## Finding the biaxial strain in the (110) plane at which NbO2 (I4_1/amd) reaches a target volume per atom

This part of the report searches for the biaxial strain in the (110) plane that gives NbO2 (I4_1/amd) a volume per atom of 11.648 Å³, within 0.010 Å³, based on calculations with PET-OMAD-S in UPET 0.3.1. Only the settings -1.5, -1, -0.5 and 0 % were available for the runs.

At 0 %, the first calculation gives 11.712 Å³. It is known that stretching a crystal usually gives it more volume. As the current value was too high, this pointed towards -1 %, and that run returned 11.573 Å³. According to a straight line through the last two points, the target lies at about -0.46 %. The nearest setting that can be used is -0.5 %, which gives 11.643 Å³. Since this result lies within the tolerance, the search was complete after three runs.